Screening crystals of three elements by elastic constant C12

We look for a crystal among 12 crystals of three elements whose elastic constant C12 is 154.85 GPa, within 7.00 GPa. The elastic constant C12 is calculated with SevenNet-l3i5, using SevenNet, for one candidate after the other. We start from the volume per atom of each candidate, which earlier calculations have already provided:

```
candidate                  volume per atom (Å³)
ZrSi2Ge3 (I-4m2)                          23.49
NaLiSe2 (P6_3/mmc)                        22.84
HfCrF6 (Fm-3m)                            17.60
Cu3AsSe3 (R3c)                            20.24
Cu2AuSn (Heusler)                         16.19
Si4SnC5 (R3m)                             11.58
HfMo2N3 (P-3m1)                           10.92
Zr5CN4 (I4/mmm)                           12.48
InCuAu2 (P3m1)                            18.05
Pd3Bi2O2 (R-3m)                           18.99
FeRhSi (P-62m)                            13.57
BaSnO3 (cubic perovskite)                 14.69
```

For crystals of three elements, a larger volume per atom has mostly gone together with a lower elastic constant C12 in earlier results, and this helps us decide which candidate to try. We begin with ZrSi2Ge3. Its elastic constant C12 comes out as 42.35 GPa. That is too low. Moving to a smaller volume per atom, we take HfCrF6, whose volume per atom is 17.60 Å³. Its result is 143.85 GPa. From a linear estimate, a volume per atom of about 16.96 Å³ should hit the target. Of the remaining crystals, Cu2AuSn is closest at 16.19 Å³, and its result is 110.61 GPa. The result for Cu2AuSn went the wrong way, despite the rule of thumb. The volume per atom alone does not settle the question, so we keep searching. Since the result is below the target, we look for a smaller volume per atom. FeRhSi, at 13.57 Å³, gives 158.94 GPa. Since this is close enough to 154.85 GPa, we have found the crystal and stop here after four runs.